Target: an effective hole mass of 1.9 mₑ, within 0.1 mₑ, among 12 crystals that contain germanium. Calculations run one candidate at a time, with SCAN in VASP.

The candidates, with band gap as known from earlier calculations:

| candidate | band gap (eV) |
|---|---|
| NaGeNO (R3m) | 0.7 |
| HfGeO4 (P2_1/c) | 3.2 |
| SiGeSn2O8 (Immm) | 2.2 |
| SiGe9 (Imm2) | 0.4 |
| Si5Ge7 (Pm) | 0.6 |
| Ge3SnTe4 (Cm) | 0.4 |
| Sc2Au2GeSn (P-4m2) | 0.4 |
| ZrGeO4 (I-4m2) | 3.5 |
| Ca2GeO4 (I4/mmm) | 3.8 |
| CsGeI3 (cubic perovskite) | 0.5 |
| Si2GeSnO8 (Cmmm) | 3.3 |
| HfGeO3 (P4mm) | 1.7 |

Guide for the choice: in earlier results for crystals that contain germanium, band gap and effective hole mass mostly rise together, a larger band gap with a larger effective hole mass. SiGeSn2O8 is calculated first and gives 1.4 mₑ. That is below the target, so the next candidate should have a larger band gap: HfGeO4, whose band gap is 3.2 eV. It gives 1.8 mₑ. Found after two runs: this crystal is within the tolerance of the target value.